# Finding the biaxial strain in the (11-20) plane at which MoSe2 (P6_3/mmc) reaches a target maximum zone-centre phonon frequency without LO shift

We want the biaxial strain in the (11-20) plane at which MoSe2 (P6_3/mmc) has a maximum zone-centre phonon frequency without LO shift of 355.41 cm⁻¹. A tolerance of 0.70 cm⁻¹ is allowed. The runs use LDA in SIESTA. The setting is limited to a fixed set. It can take -3, -1.5, 0, +1.5 and +3 %, and nothing in between.

At +3 %, the first run gives 345.84 cm⁻¹.

As the first run was made at an end of the range and fell short, there is just one direction left to explore. Trying +1.5 % gives 348.78 cm⁻¹.

The linear estimate from the last two runs is about -1.9 %. We take -1.5 %, the closest available setting. The result is 355.21 cm⁻¹.

That is close enough to 355.41 cm⁻¹. We stop here.